### Target minimum direct gap among crystals of space group Pmm2

Goal: a minimum direct gap of 1.6 eV, within 0.1 eV, among 9 crystals of space group Pmm2. One candidate per run, calculated with PBEsol in CP2K. Structure relaxation was done separately, with r2SCAN+rVV10.

The following table gives the mean atomic mass of every candidate, known in advance.

```json
[
  {"candidate": "WMo3Te8", "mean atomic mass (u)": 124.4},
  {"candidate": "Ca2TaBiO6", "mean atomic mass (u)": 56.6},
  {"candidate": "WMo3Se8", "mean atomic mass (u)": 92.0},
  {"candidate": "NbPb2BiO6", "mean atomic mass (u)": 81.2},
  {"candidate": "TaSn2BiO6", "mean atomic mass (u)": 72.3},
  {"candidate": "Ba2TaBiO6", "mean atomic mass (u)": 76.1},
  {"candidate": "TaPb2BiO6", "mean atomic mass (u)": 90.0},
  {"candidate": "WMo3O8", "mean atomic mass (u)": 50.0},
  {"candidate": "WMo3S8", "mean atomic mass (u)": 60.7}
]
```

Earlier results for crystals of space group Pmm2 indicate that those with a higher mean atomic mass mostly have a smaller minimum direct gap, and the search uses this.

Starting with WMo3Te8, the result is 0.8 eV. The result lies below the target, so the search moves to a lower mean atomic mass. NbPb2BiO6, at 81.2 u, gives 1.4 eV. From a straight line through the last two runs, the target lies near a mean atomic mass of 66.8 u. TaSn2BiO6 (72.3 u) is nearest among the rest and gives 1.5 eV. This crystal is the match, found after three runs.